Here is how I looked for the pressure that brings the minimum direct gap of CsAu (CsCl type) to 1.006 eV, within 0.040 eV. All runs used PBEsol in FLEUR. These calculations start from structures that had already been relaxed with r2SCAN. Only 0, 2, 4, 6 and 8 GPa are available as settings for these runs.

The run at 0 GPa came first, with 1.579 eV. After the first result came back too high at an end of the range, the search could only go one way. 4 GPa was next in line and returned 1.031 eV. That was close enough, so the search ended after two runs.